Screening crystals that contain tantalum for a target density

The aim is to find, among 14 crystals that contain tantalum, a crystal whose density is 8.695 g/cm³, to within 0.200 g/cm³. Candidates are calculated one after the other using r2SCAN in the unnamed code. The mean atomic mass of each candidate is already known and listed below.

| candidate | structure | mean atomic mass (u) |
|---|---|---|
| Ta5NbC3 | P31m | 114.9 |
| Ti3Ta3Si4 | Amm2 | 79.9 |
| TaFeRu2 | Heusler | 109.7 |
| TaAu3 | P4/mmm | 193.0 |
| Ta2W3Si8Ge2 | Fmm2 | 85.6 |
| Ti3TaSi6Ge2 | C2 | 53.2 |
| Ta2CdMo | Heusler | 142.6 |
| HfTa2Nb2C5 | Cm | 78.6 |
| TaWMo2N4 | Amm2 | 76.6 |
| Ta3Nb2N5 | P-6m2 | 79.9 |
| TaAlPb2O6 | Pmm2 | 71.8 |
| TiTaAlC | P6_3mc | 67.0 |
| TaNb2 | cubic Laves | 122.3 |
| TaNbV2C4 | P4/mmm | 53.0 |

In earlier results for crystals that contain tantalum, the ones with a higher mean atomic mass mostly had a higher density as well. This serves as a guide for the search.

1. Starting with Ta2CdMo, the calculation gives 13.380 g/cm³.
2. Too high. Moving to a lower mean atomic mass, the next choice is Ti3Ta3Si4 (79.9 u), which yields 8.664 g/cm³.

The result falls within the tolerance, so this crystal is the answer and no more candidates need checking.